The share of Ga replaced by In that gives GaAlN2 (Cm) a chosen lattice parameter c

This entry records a search for the share of Ga replaced by In at which GaAlN2 (Cm) attains a lattice parameter c of 5.15 Å to within 0.01 Å, using PBE in the unnamed code. Calculations for this entry are available only at 0, 33.3, 66.7 and 100 %.

The opening run is made at 66.7 % and comes out at 5.29 Å.

The result is above what is sought. To learn which way the setting should change, a second calculation is done at 100 %, which gives 5.39 Å.

By a linear estimate from the last two runs, the target should lie near 20 %. Using the closest available setting, 33.3 %, gives 5.23 Å.

Since the target has not yet been reached, the search continues in the same direction to 0 %, where the result is 5.14 Å.

The result lies within the allowed deviation from the target, so the search ends after four runs.

If one interpolates between the runs, the point where the value is exactly 5.15 Å lies near 3.7 %.